We search 14 crystals of space group P4/nmm for an effective hole mass of 0.41 mₑ within 0.06 mₑ, running PBE in VASP for one candidate after another. Known values of minimum direct gap from earlier calculations are collected here for all candidates.

| candidate | minimum direct gap (eV) |
|---|---|
| NbPO5 | 3.513 |
| LiBeBi | 0.477 |
| SrAgSeCl | 1.084 |
| NaAgTe | 0.412 |
| LaBeSbO | 0.504 |
| LaZnPO | 0.639 |
| NaCuTe | 0.608 |
| BaCdSbF | 0.307 |
| LiMgP | 1.774 |
| LaCuSO | 1.687 |
| PbClF | 3.463 |
| LaCuTeO | 1.230 |
| LiPbOF | 2.648 |
| YInN2 | 0.814 |

The choice of candidate follows a trend seen in earlier results for crystals of space group P4/nmm: a larger minimum direct gap mostly comes with a larger effective hole mass.

For SrAgSeCl, the first candidate, the calculated effective hole mass is 0.66 mₑ.

Above the target, so the search turns to a smaller minimum direct gap. NaCuTe, at 0.608 eV, yields 0.24 mₑ.

A straight line through the last two results puts the target at a minimum direct gap of about 0.801 eV. Of the remaining candidates, YInN2 comes nearest (0.814 eV) and gives 0.73 mₑ.

A linear estimate from the last two results points to a minimum direct gap near 0.679 eV. The closest remaining candidate is LaZnPO, at 0.639 eV, with a result of 0.42 mₑ.

This is the crystal the search was looking for.